For InF3 (ReO3 type), the question is which biaxial strain in the (001) plane brings the mean nearest-neighbour distance to 2.0517 Å within 0.0030 Å. Calculations with MACE-MPA-0 in MACE were used to find out. Because the available runs cover just -3.6, -2.4, -1.2 and 0 %, the question can only be answered to the resolution of these settings.

I started at 0 %, which gives 2.1034 Å.

It is known that stretching a crystal usually moves its atoms apart. As the result up to this point was too high, this pointed towards -2.4 %, which gave 2.0689 Å.

A linear estimate from the last two runs puts the target at roughly -3.6 %, so the next run was at -3.6 %, the closest setting available. It gives 2.0516 Å.

The result is within the tolerance of the target, so the search finished after three runs.